The target is an in-plane stress of -4.862 GPa for Fe3RuSi4 (R3), with a tolerance of 0.500 GPa, and the setting to be varied is the biaxial strain in the (0001) plane. The calculations are done with PBEsol in GPAW. For this question, the available settings are -1, -0.5, +0.5 and +1 %. Runs at any setting in between cannot be made.

The initial run is made at +0.5 % and gives 2.296 GPa. So far the value is too high. Since more stretching needs more tensile stress, the next setting should lie on the side that corrects this, and -0.5 % was chosen. It gave -2.370 GPa. The last two runs define a straight line that crosses the target at about -1.03 %. Of the available settings, -1 % is closest, and it yields -4.830 GPa. This is within the tolerance, and the search ends here after three runs.